## Screening crystals that contain silicon for a target formation energy

Target: a formation energy of -3.01 eV/atom, within 0.08 eV/atom, among 13 crystals that contain silicon. Candidates are computed in turn with HSE06 in VASP 6.6.1. The mean nearest-neighbour distance of every candidate is known from earlier calculations and listed below.

| candidate | mean nearest-neighbour distance (Å) |
|---|---|
| Ni2Si (antifluorite) | 2.272 |
| SiO2 (fluorite) | 1.953 |
| SnSiO4 (P321) | 1.725 |
| Mg2SiPbP4 (I-4) | 2.367 |
| TiSi3O8 (P3m1) | 1.621 |
| Al2InSi3C3N3 (P31m) | 1.859 |
| SiSnPb2Sb4 (I-4) | 2.935 |
| MgGa2SiAs4 (Aem2) | 2.406 |
| Si5SnN8 (Pm) | 1.745 |
| InSiCN (P3m1) | 1.892 |
| Li8SiSnO8 (Amm2) | 1.843 |
| SrSiAs2 (I-42d) | 2.543 |
| ZnCuAgSiSe4 (I-4) | 2.382 |

For crystals that contain silicon, earlier results suggest that the formation energy is mostly higher where the mean nearest-neighbour distance is larger, so the choice follows the mean nearest-neighbour distance.

1. Al2InSi3C3N3 comes first. Its formation energy is -0.65 eV/atom.
2. The result is too high. Next comes TiSi3O8, whose mean nearest-neighbour distance is smaller (1.621 Å). It gives -3.01 eV/atom.

This crystal is the one the search was looking for.